**A target shear modulus among crystals that contain indium**

This section seeks, among 10 crystals that contain indium, one whose shear modulus is 32.5 GPa within 1.0 GPa. Each candidate is calculated in turn with PET-OMat-S in UPET. From earlier calculations, the formation energy is available for every candidate. These values appear in the table that follows.

| candidate | formation energy (eV/atom) |
|---|---|
| Ga3In4AsP6 (R3m) | −0.27 |
| In2AuSb3 (Imm2) | 0.00 |
| Al2InSb2As (I-4m2) | −0.20 |
| Ga3In4Sb7 (R3m) | −0.11 |
| GaIn2As3 (I-4m2) | −0.25 |
| Y3Al2InN6 (P31m) | −1.13 |
| AlIn2BAs4 (P3m1) | 0.01 |
| InSn5 (F222) | 0.02 |
| Ga2In3Sb4As (Imm2) | −0.13 |
| Y3Sc3InN7 (R3m) | −1.53 |

As earlier results for crystals that contain indium show, those with a higher formation energy tend to have a lower shear modulus, which serves as a guide in choosing candidates.

The first candidate is Al2InSb2As, with a shear modulus of 25.8 GPa. Since the value is too low, a crystal with a lower formation energy is chosen next. This is Ga3In4AsP6, with −0.27 eV/atom, and it gives 34.7 GPa. With the value too high, GaIn2As3 follows, having a higher formation energy of −0.25 eV/atom. It gives 27.5 GPa. After three runs, the search ends without a match. Going by the results so far and the rule that guided the search, the wanted crystal should have a formation energy between −0.27 eV/atom and −0.25 eV/atom, yet none of the untried candidates falls in that range. The closest result was that of Ga3In4AsP6, with 34.7 GPa.